# An effective hole mass to order: choosing from crystals that contain tin

I had 8 crystals that contain tin and wanted one with an effective hole mass of 0.50 mₑ, give or take 0.05 mₑ. Using r2SCAN in VASP 6.6.1, I calculated the effective hole mass for one candidate after another.

I started from earlier calculations, which provide the minimum direct gap of every candidate, as listed below.

| candidate | minimum direct gap (eV) |
|---|---|
| KLiSn4I10 (I422) | 1.7 |
| Ge4Sn4Te7Se (Cm) | 0.5 |
| Si2GeSnO8 (Imm2) | 3.5 |
| ZnBeSn2As4 (I-42m) | 0.6 |
| Si3Ge5Sn2 (Imm2) | 0.6 |
| Si2Ge3Sn (Cc) | 0.8 |
| Ba3Ta2SnO9 (P6_3/mmc) | 2.6 |
| Ge3Sn2Te4Se (R3m) | 0.7 |

In earlier results for crystals that contain tin, a larger minimum direct gap is mostly paired with a larger effective hole mass. I used that pattern to decide which candidate to try.

1. The first candidate is KLiSn4I10, and its effective hole mass comes out as 2.33 mₑ.
2. That is too high, so next comes a crystal with a smaller minimum direct gap: Ge4Sn4Te7Se, with 0.5 eV. It gives 0.15 mₑ.
3. A linear estimate points to a minimum direct gap of roughly 0.7 eV. Among the remaining crystals, Ge3Sn2Te4Se is closest at 0.7 eV, and its result is 0.52 mₑ.

So Ge3Sn2Te4Se it is, with 0.52 mₑ. That took three runs.